Finding the biaxial strain in the (0001) plane that gives SiGe (wurtzite) a chosen maximum zone-centre phonon frequency without LO shift

The biaxial strain in the (0001) plane is varied until the maximum zone-centre phonon frequency without LO shift of SiGe (wurtzite), calculated with r2SCAN in GPAW, lies within 0.90 cm⁻¹ of 412.79 cm⁻¹. Calculations are available only at 0, +1.2, +2.4 and +3.6 %.

The first result, at +2.4 %, is 406.56 cm⁻¹. A second run is needed to find the direction, as the value is too low. At +1.2 % it gives 410.62 cm⁻¹.

By a straight line through the last two points the target lies at about +0.6 %. The run at 0 %, nearest to it, gives 415.23 cm⁻¹. No setting meets the target of 412.79 cm⁻¹. It lies between the results for 0 % and +1.2 %, and the closer of these is +1.2 % with 410.62 cm⁻¹. Linear interpolation places the target near +0.6 %.